Screening crystals that contain sulfur for a target band gap

We look for a crystal among 16 crystals that contain sulfur whose band gap is 1.199 eV, to within 0.080 eV. Each candidate is calculated in turn with r2SCAN, using VASP. The following table lists the formation energy of each candidate, taken from earlier calculations.

| candidate | structure | formation energy (eV/atom) |
|---|---|---|
| TiPt2SnS8 | C2/m | -0.68 |
| Mg5TeS4 | I4/m | -1.48 |
| CdSnS2 | Pmmm | -0.54 |
| TlAu3S2 | C2/m | -0.12 |
| Cu2HgGeS4 | Ama2 | -0.28 |
| CsRbPt3S4 | Cmmm | -0.88 |
| Rb2Pt3Se2S2 | Fmm2 | -0.83 |
| TaNbS5 | P1 | -0.86 |
| SnPb7Se4S4 | Cmmm | -0.65 |
| CdPbS2 | P3m1 | -0.59 |
| TaCu3Se2S2 | Cmm2 | -0.67 |
| In2Se2S | Imm2 | -0.69 |
| Au3AsS4 | I-42m | 0.09 |
| BaSrNi2S6 | P-3m1 | -1.06 |
| ScAs2S4I | P4/mmm | -0.56 |
| Ag4TeSeS4 | Cm | -0.05 |

Earlier results for crystals that contain sulfur show that those with a higher formation energy mostly have a smaller band gap. This guides the choice of the next candidate.

The first candidate is TiPt2SnS8, and its band gap comes out as 0.581 eV. Since the value is too low, the next candidate is CsRbPt3S4, with a lower formation energy of -0.88 eV/atom. Its result is 1.728 eV. From a linear estimate through the last two results, the target lies near a formation energy of -0.79 eV/atom. The closest remaining candidate is Rb2Pt3Se2S2, at -0.83 eV/atom, which gives 1.411 eV. Since the value is too high, the next candidate is In2Se2S, with a higher formation energy of -0.69 eV/atom. Its result is 1.207 eV. This crystal therefore meets the requirement, which completes the search.